The question for this entry: at which share of Se replaced by P does the lattice parameter a of HfSe2 (CdI2 type) reach 3.6878 Å, within 0.0040 Å? We answer it with PBE+D3(BJ) calculations in VASP. Only 0, 5.56, 12.5 and 25 % are available as settings for a run.

A first calculation at 0 % yields 3.7140 Å.
Because the first run already used an extreme setting and its value was too high, the search can only move in one direction. We tried 5.56 % next, which gives 3.7033 Å.
A linear estimate from the last two runs points to about 13.6 %. We run at the closest available setting, 12.5 %, and get 3.6856 Å.
This is close enough to the target of 3.6878 Å, and the search stops after three runs.

All runs from the steps above are gathered here in order of execution.

| share replaced (%) | a (Å) |
|---|---|
| 0 | 3.7140 |
| 5.56 | 3.7033 |
| 12.5 | 3.6856 |